To find the biaxial strain in the (0001) plane that brings the density of AlGaO3 (R32) to 5.20 g/cm³ within 0.01 g/cm³, a series of LDA calculations was run in GPAW. Calculations are, however, available only at 0, +0.5, +1 and +1.5 %, so the answer must be drawn from these settings alone.

At 0 %, the calculation yields 5.30 g/cm³. +1 % is the setting taken next. The reasoning is straightforward: the value is at present too high, and stretching a crystal usually lowers its density. At +1 % the calculation gives 5.23 g/cm³.

On a linear estimate, the target should be met at approximately +1.43 %. The closest setting on offer is +1.5 %, and there the result is 5.20 g/cm³. The target of 5.20 g/cm³ is thereby met to within the tolerance, and the search stops here.